### A target mean nearest-neighbour distance among crystals of space group P4_2/mmc

The question here is which of 16 crystals of space group P4_2/mmc has a mean nearest-neighbour distance of 2.28 Å, within 0.02 Å. The mean nearest-neighbour distance is calculated for one candidate at a time with PBEsol in the unnamed code. The following table lists the known mean atomic mass of each candidate.

| candidate | mean atomic mass (u) |
|---|---|
| LiAg2Sn | 85.3 |
| PtO | 105.5 |
| PtSe | 137.0 |
| BaSrZrSnO6 | 53.1 |
| PtTe | 161.3 |
| NiSe | 68.8 |
| TiH | 24.4 |
| SrAgAs | 90.1 |
| AgPbAs | 130.0 |
| AgGeAs | 85.1 |
| TiPtMo2 | 108.7 |
| LiCuS | 34.2 |
| KEuHfNbO6 | 55.8 |
| BaSrHfTiO6 | 54.7 |
| LiAgS | 49.0 |
| CuSe | 71.3 |

Earlier results for crystals of space group P4_2/mmc indicate that a higher mean atomic mass mostly goes with a larger mean nearest-neighbour distance, and the workflow uses this to choose among the candidates.

1. Starting the search, BaSrZrSnO6 is calculated first and gives 2.22 Å.
2. This is too low, so the next candidate should have a higher mean atomic mass. The choice is KEuHfNbO6, whose mean atomic mass is 55.8 u, and it gives 2.16 Å.
3. Against the rule of thumb, the result for KEuHfNbO6 lies further from the target than before, so the mean atomic mass does not account for everything. The search proceeds. Since the result lies below the target, a crystal with a higher mean atomic mass is taken next: CuSe, at 71.3 u, which gives 2.39 Å.
4. Drawing a straight line through the two most recent results places the target near a mean atomic mass of 63.9 u. The nearest remaining crystal is NiSe, at 68.8 u, which yields 2.29 Å.

The result matches the target of 2.28 Å within the tolerance, so the search stops with this crystal.